Worked exercise: using PBEsol in VASP 6.6.1, determine the biaxial strain in the (100) plane for which the band gap of Si2GeO6 (C222) equals 4.419 eV to within 0.010 eV. We are restricted to the settings -1.2, 0, +1.2 and +2.4 %, since runs are possible at these and at no others.

The opening run is made at 0 %, and it returns 4.382 eV.

We are below the target, but with only one point we cannot say which way to move. A run at −1.2 % gives 4.444 eV.

The neighbouring settings −1.2 % and 0 % give results on either side of the target of 4.419 eV, and neither is within the tolerance. Of the two, −1.2 % comes closer, with 4.444 eV. If the result varied linearly between them, the target would be reached at about −0.7 %.